Volume per atom of WMoN2 (Imm2) as a function of biaxial strain in the (001) plane

This section finds, by PBE calculations in Quantum ESPRESSO 7.5, the biaxial strain in the (001) plane at which the volume per atom of WMoN2 (Imm2) comes within 0.030 Å³ of 10.595 Å³. Calculations are available only at 0, +1.2, +2.4 and +3.6 %.

Run 1: 0 %, result 10.259 Å³. It is known that stretching a crystal usually gives it more volume. As the value so far is too low, the search continued with +2.4 %. The result was 10.595 Å³. This is within the tolerance of the target, and the search ends.